### Finding the pressure that gives BaCaW2O8 (I-4) a target lattice parameter a

The goal is the pressure that brings the lattice parameter a of BaCaW2O8 (I-4) to 5.3350 Å, within 0.0100 Å. We calculate with PET-OMat-S in UPET 0.3.1. The data set contains runs at 0, 5, 10 and 15 GPa only.

At 0 GPa, the first calculation yields 5.5594 Å. So far the result is too high. Because pressure usually shortens the lattice parameters, the next run uses 5 GPa and obtains 5.4573 Å.

The last two runs, joined by a straight line, point to about 11.0 GPa. The closest available setting, 10 GPa, gives 5.3863 Å. A straight line through the last two runs reaches the target at about 13.6 GPa. The nearest available setting is 15 GPa, which gives 5.3323 Å. That matches the target of 5.3350 Å within the tolerance, and the search ends after four runs.